The search determines the pressure at which the change in volume per atom of CsK2Sb (Heusler) reaches -8.4 % to within 0.7 %, using PET-OMat-S+D3(BJ) calculations in UPET. Values exist only at 1.5, 3, 4.5 and 6 GPa, with no intermediate settings.

The first run, at 3 GPa, gives -13.7 %. The result falls short of the target, and a single run fixes no direction, so a trial at 6 GPa is made, giving -21.3 %.

A straight line through the last two runs reaches the target at about 0.9 GPa, and the nearest available setting, 1.5 GPa, gives -8.1 %. The result matches the target of -8.4 % within the tolerance, so the search ends after three runs.

A complete list of the runs, in the order made, follows.

| pressure (GPa) | change in volume (%) |
|---|---|
| 3 | -13.7 |
| 6 | -21.3 |
| 1.5 | -8.1 |